## The lattice parameter b of SiGeO4 (Imm2) as a function of pressure

Calculations with r2SCAN, done in VASP 6.6.1, are used to find the pressure at which the lattice parameter b of SiGeO4 (Imm2) comes to 7.83 Å, within a tolerance of 0.05 Å. For reference, the available settings are 0, 2.5, 5 and 7.5 GPa, and no others.

The search starts at 0 GPa, with a result of 8.88 Å.

It is known that pressure usually shortens the lattice parameters. With the current value too high, the next setting to try is 2.5 GPa, which yields 8.41 Å.

From the last two runs, a linear estimate gives roughly 5.6 GPa. The next run is at 5 GPa, the nearest available setting, with a result of 7.97 Å.

Continuing in the same direction, the next run is at 7.5 GPa, with a result of 7.71 Å.

The search ends without a match. The target of 7.83 Å lies between the results for 5 GPa and 7.5 GPa, two neighbouring settings, but neither is within the tolerance. The closest is 7.5 GPa, with 7.71 Å. A straight line between the two results reaches the target at about 6.3 GPa.

The following table gathers these runs in the sequence in which they were performed.

<table>
<tr><th>pressure (GPa)</th><th>b (Å)</th></tr>
<tr><td>0</td><td>8.88</td></tr>
<tr><td>2.5</td><td>8.41</td></tr>
<tr><td>5</td><td>7.97</td></tr>
<tr><td>7.5</td><td>7.71</td></tr>
</table>